Among 9 single layers, which one reaches an effective hole mass of 0.388 mₑ within 0.020 mₑ? The effective hole mass is calculated for a single candidate at a time, using PBEsol in GPAW with local orbitals. All structures used here had first been relaxed with r2SCAN. The following table summarises what earlier calculations tell us about the minimum direct gap of each candidate.

```
candidate    minimum direct gap (eV)
BiSb3Te3Se3                    0.939
Sc3BiTe3Se3                    1.217
Bi2S3                          1.507
Bi2Te3                         1.157
BiAs3Te3Se3                    0.716
ScGeBiSe4                      1.176
ScGeBiTe4                      0.918
ScBi2SbTe6                     1.231
Mg2Br3Cl                       3.533
```

Within single layers, earlier results show the minimum direct gaps and effective hole masses mostly rising together, with a larger minimum direct gap usually meaning a larger effective hole mass. This is what guides our choice.

Mg2Br3Cl goes first, with an effective hole mass of 0.802 mₑ.

Too high, so we move to a smaller minimum direct gap and try Bi2S3 (1.507 eV). Its result is 1.398 mₑ.

Bi2S3 takes us further from the target, which the rule of thumb does not predict. The minimum direct gap alone does not decide the outcome, so the search goes on. To bring the result down, we choose BiAs3Te3Se3, whose minimum direct gap is smaller at 0.716 eV. The calculation gives 0.398 mₑ.

With this result inside the tolerance, the search has found its crystal after three runs.